### Determination of the biaxial strain in the (001) plane at which TiSnPb2O6 (Fm-3m) attains a specified volume per atom

The aim is a volume per atom of 12.542 Å³ (tolerance 0.020 Å³) for TiSnPb2O6 (Fm-3m), to be reached by adjusting the biaxial strain in the (001) plane. All runs are carried out with the unnamed code at the PBEsol level. Calculations are available only at the settings -2.25, -1.5, -0.75 and 0 %.

Starting at -0.75 %, the calculation yields 12.644 Å³.
A value that is too high has been obtained up to this point. Given that stretching a crystal usually gives it more volume, the next run is made at -2.25 %. The result is 12.424 Å³.
The last two runs, joined by a straight line, put the target at roughly -1.45 %. The run is made at -1.5 %, the nearest available setting, and gives 12.533 Å³.
The result agrees with the target, 12.542 Å³, to within the tolerance. The search is therefore stopped.